**The density of Ti2SnPb3O9 (P4/mmm) as a function of pressure**

The question taken up next concerns Ti2SnPb3O9 (P4/mmm): which pressure gives it a density of 8.472 g/cm³, to within 0.030 g/cm³? It is settled by calculations with MACE-MPA-0 in MACE. Calculations are available at 0, 3, 6 and 12 GPa and at no other settings.

At 0 GPa, the starting point, the result is 8.324 g/cm³.

So far the result is too low. It is known that pressure raises the density, and this points the search toward 3 GPa. The value there is 8.472 g/cm³. Thus 3 GPa is the setting sought, with a value of 8.472 g/cm³, found after two runs.